The ionisation energy of ZrTiSn2S8 (single layer) depends on the biaxial strain in its plane. The aim is a value of 6.365 eV, within 0.020 eV. The runs use PBE in GPAW. Calculations are available only at -1.5, 0, +1.5 and +3 %.

The first run is at +3 %. It gives 6.677 eV. A value that is too high came from the first run. That run used a setting at the end of the range. The remaining candidates all lie on one side. 0 % comes next. The result is 6.484 eV. A linear estimate from the last two runs puts the target near -1.8 %. The closest setting that can be used is -1.5 %. The run there gives 6.359 eV. The result matches the target of 6.365 eV within the tolerance. No further run is needed.

For reference, the following table gives every run in the order in which it was made.

| strain (%) | ionisation energy (eV) |
|---|---|
| 3 | 6.677 |
| 0 | 6.484 |
| -1.5 | 6.359 |